### Finding the share of P replaced by As that gives GaInP2 (Pmc2_1) the density we want

Our task is to find the share of P replaced by As at which GaInP2 (Pmc2_1) has a density of 5.2 g/cm³, within 0.1 g/cm³. We shall do this by running PBE calculations in VASP 6.6.1. Runs are possible at 0, 25, 50, 75 and 100 %, and at no other settings in between or beyond these.

Starting at 0 %, we obtain 4.4 g/cm³. Because the first run was already at an extreme setting and came out too low, only settings in the other direction remain. We therefore move to 50 %, which gives 4.8 g/cm³.

Since the last step did not go far enough, we carry on in the same direction to 75 % and obtain 5.0 g/cm³. Using a linear estimate based on the last two runs, the target should lie at about 100 %. We try 100 %, the nearest available setting, which gives 5.2 g/cm³. This is near enough to 5.2 g/cm³, so we stop after four runs.